Which of 9 crystals with the zinc-blende structure has a band gap of 1.2 eV, within 0.1 eV? The band gap is calculated for one candidate at a time. The calculations use optB86b-vdW in VASP. The table lists the mean atomic mass of each candidate. These values are already known.

```
candidate  mean atomic mass (u)
ScN                       29.48
InAs                      94.87
TaN                       97.48
InP                       72.90
InSb                     118.29
SiC                       20.05
InN                       64.41
BAs                       42.87
LiCl                      21.20
```

Among crystals with the zinc-blende structure, a higher mean atomic mass mostly goes with a smaller band gap. Earlier results show this. We use it to pick the next candidate.

1. The search begins with InP. The band gap is 0.5 eV.
2. That is too low. So the next crystal should have a lower mean atomic mass. The choice is InN, with a mean atomic mass of 64.41 u. It gives 0.0 eV.
3. Against the rule of thumb, InN moved the result away from the target. The mean atomic mass is not the only factor. The search continues. With the result below the target, we chose BAs, which had a lower mean atomic mass at 42.87 u, and got 1.2 eV.

This is the crystal we were looking for.